# Identification of a crystal with a given formation energy among crystals that contain calcium

This section searches 13 crystals that contain calcium for a formation energy of -2.4147 eV/atom within 0.0800 eV/atom, calculating one candidate at a time with PBEsol in VASP. The following table lists the candidates together with their volume per atom, taken from earlier calculations.

```
candidate             structure  volume per atom (Å³)
Ca3NbAlO7                  I4mm                12.117
CaZrPd6B                   P4mm                15.426
CaHfZnIr                  F-43m                18.305
Ca3BN3                   P4/mmm                14.328
CaTi3O6                  P4/mmm                11.140
CaNb2PbO6                  P4mm                12.956
BaSr2CaSb2O                I4mm                30.303
Ca12Bi2Sb3PO3              Fmm2                24.641
Ca3ZrSn2O9                 Cmmm                13.331
Ca2HN                      R-3m                15.608
Ca4SeO3                   Pm-3m                17.136
CaFeO3         cubic perovskite                10.372
Ca4TeSe3                     Cm                36.396
```

For crystals that contain calcium, previous calculations indicate that the formation energy is mostly higher where the volume per atom is larger. The candidates are selected on this basis.

Starting with CaTi3O6, one obtains -2.7603 eV/atom. Since the value is too low, the search moves to a larger volume per atom and takes Ca3BN3 (14.328 Å³), which yields -1.1802 eV/atom. A straight line through the last two results places the target at a volume per atom of about 11.837 Å³. Of the remaining candidates, Ca3NbAlO7 comes nearest (12.117 Å³), and it gives -3.0318 eV/atom. A straight line through the two latest results reaches the target at a volume per atom near 12.854 Å³. With 12.956 Å³, CaNb2PbO6 is the nearest remaining candidate and gives -2.4891 eV/atom. With this result the search among the crystals is complete, after four runs.